Screening point defects in crystals that contain antimony for a prescribed defect formation energy

Among 11 point defects in crystals that contain antimony, we seek one with a defect formation energy of 0.643 eV within 0.090 eV. The defect formation energy is calculated for one candidate at a time with PBE+D3(BJ) in VASP. Earlier calculations provide the maximum shift of a host atom for every candidate, as summarised in the following table.

```
candidate     crystal structure                                                                         defect  max. shift of a host atom (Å)
Sb2SeSI2                 Pmn2_1                                     Sb vacancy (5-fold site), cell of 23 atoms                            2.2
Sb2TeSe2                    R3m    Sb-on-Te antisite, +2% biaxial strain in the (0001) plane, cell of 35 atoms                            0.2
Bi2Sb2Te5S                 C2/m                                             S-on-Sb antisite, cell of 30 atoms                            0.5
BiSbTe2S                    R3m                                              Te interstitial, cell of 36 atoms                            3.0
Cd2Sb2Te5                 P-3m1                                              Te interstitial, cell of 37 atoms                            1.1
ScSb3Te6                    R3m                                     Te vacancy (site 3 of 6), cell of 29 atoms                            0.3
BiSbTe2Se                   R3m  Sb-on-Bi antisite, +2.4% biaxial strain in the (0001) plane, cell of 35 atoms                            0.1
Bi3SbTe5S                    Cm                                     Bi vacancy (site 3 of 3), cell of 29 atoms                            0.3
Sb2Te2Se                   R-3m                                                   Te vacancy, cell of 34 atoms                            0.2
BiSb3Te4Se2                  Cm                                     Te vacancy (site 1 of 4), cell of 29 atoms                            0.3
Bi2Sb2Te3Se3               C2/m                                            Te-on-Bi antisite, cell of 30 atoms                            0.2
```

As earlier results for point defects in crystals that contain antimony show, candidates whose maximum shift of a host atom is larger usually have a defect formation energy that is higher as well. The search is steered by this trend.

1. The first candidate is the Te vacancy in BiSb3Te4Se2, with a calculated defect formation energy of 1.504 eV.
2. The value lies above the target. The next candidate, the Sb-on-Bi antisite in BiSbTe2Se, has a smaller maximum shift of a host atom of 0.1 Å and gives 0.308 eV.
3. The result being too low, the search proceeds to the Sb-on-Te antisite in Sb2TeSe2, whose maximum shift of a host atom of 0.2 Å is larger. It returns 0.689 eV.

Accordingly, this is the crystal in question, and the search ends here.